Using PET-OMAD-S in UPET, the volume per atom is calculated for candidates from a set of 15 crystals that contain oxygen, one after another, until one reaches 16.039 Å³ within 0.300 Å³. The mean atomic mass of each candidate is already known and is listed in the table below.

| candidate | structure | mean atomic mass (u) |
|---|---|---|
| Ti3GeO8 | Pmmm | 29 |
| MgNiO3 | R-3 | 26 |
| ZrHfO4 | Pmmm | 56 |
| HfNbSi2O8 | P2 | 38 |
| Na2TaNbO6 | P4/mmm | 42 |
| LaLuV2O8 | I-4m2 | 45 |
| NbVO5 | Cc | 32 |
| Sr6SnO8 | Fm-3m | 51 |
| PbSbAsO6 | P312 | 56 |
| Li2TaPO6 | P4/m | 32 |
| Y2SiGeO7 | C2/m | 36 |
| ZrHf2O6 | P-3m1 | 60 |
| SrHfAl2O6 | P4/mmm | 42 |
| RbLiTa2O6 | Pmm2 | 55 |
| CdO | R3m | 64 |

Among crystals that contain oxygen, a higher mean atomic mass has mostly gone with a larger volume per atom in earlier results, and the search makes use of this.

The first candidate is ZrHfO4, whose volume per atom comes out as 12.536 Å³.

The result lies below the target, so the search turns to CdO, whose mean atomic mass of 64 u is higher. Its calculated value is 16.192 Å³.

This crystal meets the target of 16.039 Å³ within the tolerance, and the search ends after two runs.